### Search over pressure for a target minimum direct gap in AlGaInP3 (Cm)

Calculations with PBE in VASP serve to locate the pressure at which AlGaInP3 (Cm) reaches a minimum direct gap of 1.560 eV, within 0.010 eV. Runs are possible at 0, 1, 2 and 4 GPa only, so the answer has to be one of these settings.

Starting at 2 GPa, the calculation gives 1.634 eV. A second run at 1 GPa is needed, because the value is too high and one point alone does not show the direction. It gives 1.558 eV. Here the target of 1.560 eV is met within the tolerance, after two runs in total. Exactly 1.560 eV would, by interpolation between the runs, correspond to about 1.03 GPa.